### Dependence of the volume per atom of AlCu (P-1) on strain along [001] under uniaxial stress

A target volume per atom of 13.856 Å³ for AlCu (P-1), within 0.010 Å³, is approached by varying the strain along [001] under uniaxial stress, with each run computed using r2SCAN in GPAW. Calculations were restricted to -2, -1, 0, +1 and +2 %.

An initial run at -1 % yields 13.717 Å³. The current value was too low. Given that stretching a crystal usually gives it more volume, a run at 0 % was carried out, and 13.783 Å³ was found.

A straight line through the last two runs reaches the target at about +1.1 %. The nearest available setting, +1 %, gives 13.851 Å³. The tolerance is therefore satisfied, and the search was completed after three runs.